### Selection of a crystal of prescribed estimated Vickers hardness from crystals that contain indium

Objective: one of 12 crystals that contain indium with an estimated Vickers hardness of 1.9 GPa, to within 0.1 GPa. Method: PET-OMat-S+D3(BJ) in UPET 0.3.1, one candidate per run.

For each candidate, the formation energy is available from earlier calculations and is given in the table below.

\begin{tabular}{lrr}
\hline
candidate & structure & formation energy (eV/atom) \\
\hline
InSb & zinc blende & -0.030 \\
Al3In3As5P & P3m1 & -0.272 \\
Ga4InSbAs4 & R3m & -0.196 \\
In4SbAs2P & P-42m & -0.113 \\
AlGaInAs3 & P1 & -0.282 \\
AlGa2In2P5 & R3m & -0.321 \\
In3AsP2 & Pmm2 & -0.175 \\
Ga2InP3 & P3m1 & -0.301 \\
In4As3P & R3m & -0.166 \\
AlGaInSb3 & Pm & -0.046 \\
GaInN2 & P3m1 & -0.259 \\
Al2InSbAs2 & Imm2 & -0.206 \\
\hline
\end{tabular}

For crystals that contain indium, a lower estimated Vickers hardness is mostly found together with a higher formation energy, according to earlier results. Candidates are chosen accordingly.

The first candidate, Al2InSbAs2, gives an estimated Vickers hardness of 4.2 GPa. The next candidate, In4SbAs2P, has a higher formation energy of −0.113 eV/atom, chosen because the last result was too high. Its result is 3.7 GPa. This is above the target, so the next candidate has a higher formation energy: AlGaInSb3, with a formation energy of −0.046 eV/atom. It gives 3.6 GPa. Since the result is too high, the next candidate has a higher formation energy. InSb, with −0.030 eV/atom, gives 1.9 GPa. This is the crystal that was sought, and the search ends.